Finding the thickness of a film with (001) faces that gives LaSb (rock salt) a target mean nearest-neighbour distance

For LaSb (rock salt), the thickness of a film with (001) faces is changed until the mean nearest-neighbour distance comes to 3.236 Å, within 0.001 Å. Method: PBE. Program: Quantum ESPRESSO 7.5. Runs are available only at 6.5, 9.8, 13.1 and 16.4 Å.

First run: 9.8 Å, giving 3.226 Å.
Too low. A second run at 16.4 Å shows which way to go. It gives 3.236 Å.
This is within the tolerance. The search ends.